This study searches among 10 single layers for one with an in-plane Young's modulus of 71.29 N/m, to within 1.00 N/m, calculating candidates one by one with r2SCAN in the unnamed code.

For each candidate, the mean nearest-neighbour distance has been computed before. The following table lists these values.

```
candidate   mean nearest-neighbour distance (Å)
Al2SeS                                     2.38
NiBr2                                      2.55
PbCl2                                      2.92
Ga2SeS                                     2.40
Ti3SnS8                                    2.45
GaInTeSe                                   2.61
In2SeS                                     2.59
ZrHf2SeS5                                  2.56
Ga6TeSe3S2                                 2.43
Si3SnSe4S4                                 2.41
```

In earlier results for single layers, candidates with a larger mean nearest-neighbour distance have mostly had a lower in-plane Young's modulus. This is used here to narrow the choice.

The first calculation, for GaInTeSe, yields an in-plane Young's modulus of 53.70 N/m. To raise the value toward the target, we move to a smaller mean nearest-neighbour distance with Ti3SnS8, whose mean nearest-neighbour distance is 2.45 Å. Its result is 71.34 N/m. This crystal meets the requirement, and the search is complete after two runs.